Here's a search for the biaxial strain in the (0001) plane at which HfTi4C2N3 (R3m) has an in-plane stress of -3.073 GPa (tolerance 0.600 GPa). All runs are r2SCAN, done in VASP. Runs are limited to -1, -0.5, +0.5 and +1 %, and no other settings are available.

Starting at +0.5 %, the result is 2.998 GPa. The current value is too high, and more stretching needs more tensile stress. That makes -1 % the sensible next step. It gave -6.228 GPa.

A straight-line fit to the last two runs points to about -0.49 %. The nearest setting is -0.5 %, with a result of -3.064 GPa. This one is inside the tolerance, which ends the search.